# The minimum direct gap of ZrTiO4 (Pmma) as a function of biaxial strain in the (001) plane

For ZrTiO4 (Pmma), we seek the biaxial strain in the (001) plane giving a minimum direct gap of 2.726 eV, with a tolerance of 0.020 eV, from r2SCAN calculations carried out in the unnamed plane-wave code. Calculations are available only at -4.5, -3, -1.5 and 0 %.

We begin at 0 %, which gives 2.616 eV.

Starting from an extreme setting, the first run fell short of the target. With one side of the range excluded, -3 % was chosen next and gave 2.893 eV.

The linear estimate from the last two runs places the target near -1.2 %. We run at -1.5 %, the closest available setting, and obtain 2.739 eV.

The result meets the target of 2.726 eV within the tolerance, ending the search after three runs.